Among 13 crystals of space group P-3m1, the task is to find one with a net spin moment per atom of 0.540 μB, within 0.050 μB. The net spin moment per atom is calculated with rev-vdW-DF2 in VASP 6.6.1, one candidate at a time. Earlier calculations give the density of states near the Fermi level of each candidate, as listed below.

| candidate | DOS within 0.2 eV of the Fermi level (states/eV per atom) |
|---|---|
| Zr2VSe6 | 0.35 |
| Mn2Sb2Te5 | 0.28 |
| FeBr2 | 0.94 |
| FeCl2 | 0.81 |
| HfVSe2S2 | 0.33 |
| Co3Ni2Pd | 1.19 |
| TiPtTe2Se2 | 0.59 |
| VPt2Se6 | 0.41 |
| VSnSe2S2 | 0.29 |
| Ga2FeS4 | 0.61 |
| Ni2Ge2O5 | 0.73 |
| CoH2O2 | 0.92 |
| FeI2 | 1.11 |

For crystals of space group P-3m1, earlier results indicate that the net spin moment per atom is mostly larger where the density of states near the Fermi level is higher. The choice of candidates follows this trend. Starting with VPt2Se6, the calculated net spin moment per atom is 0.142 μB. This is too low, so the next candidate has a higher density of states near the Fermi level: TiPtTe2Se2, whose density of states near the Fermi level is 0.59 states/eV per atom. It gives 0.048 μB. Against expectation, TiPtTe2Se2 lies further from the target. The density of states near the Fermi level alone does not decide the outcome, so the search goes on. Since the value is too low, the next choice is CoH2O2, with a higher density of states near the Fermi level of 0.92 states/eV per atom. The result is 0.600 μB. Since the value is too high, the next choice is FeCl2, with a lower density of states near the Fermi level of 0.81 states/eV per atom. The result is 1.333 μB. Contrary to the rule of thumb, FeCl2 moved the result further from the target. This shows that the density of states near the Fermi level is not all that matters. We continue. Since the value is too high, the next choice is Ga2FeS4, with a lower density of states near the Fermi level of 0.61 states/eV per atom. The result is 0.542 μB. That value is close enough to 0.540 μB, so this crystal is the one sought, found after five runs.